Using PBEsol in the unnamed code, we look for a crystal with a phonon-limited resistivity at 300 K of 23 μΩ cm, within 1 μΩ cm, among 11 crystals that contain titanium. The candidates are calculated one by one. The following table shows the Fermi velocity for all candidates, known from earlier calculations.

| candidate | structure | mean Fermi velocity (×10⁵ m/s) |
|---|---|---|
| TiAlC2 | R-3m | 4.668 |
| TiTaMo2 | Cmm2 | 3.785 |
| Ti2NiMo | P4/mmm | 2.944 |
| TiN | rock salt | 7.362 |
| TiTaRuW | F-43m | 4.725 |
| TiAl3 | Cmmm | 4.463 |
| TiAl | P4/mmm | 3.697 |
| TiAlIr | I4mm | 2.374 |
| TiCu2Mo | Pmmm | 3.667 |
| TiTaW2 | P4/mmm | 4.914 |
| HfTiCO | P4/mmm | 6.268 |

Earlier results for crystals that contain titanium show that those with a higher Fermi velocity mostly have a lower phonon-limited resistivity at 300 K. We use this to guide the choice. Our first run is for TiAlIr, which gives 46 μΩ cm. Since we are above the target, we move to a higher Fermi velocity and try TiTaW2, with a Fermi velocity of 4.914 ×10⁵ m/s. This gives 12 μΩ cm. From a linear estimate based on the last two runs, the target should lie at a Fermi velocity near 4.092 ×10⁵ m/s. The closest candidate left is TiTaMo2, with 3.785 ×10⁵ m/s. Its result is 23 μΩ cm. That is close enough to the target of 23 μΩ cm, so the search ends with this crystal after three runs.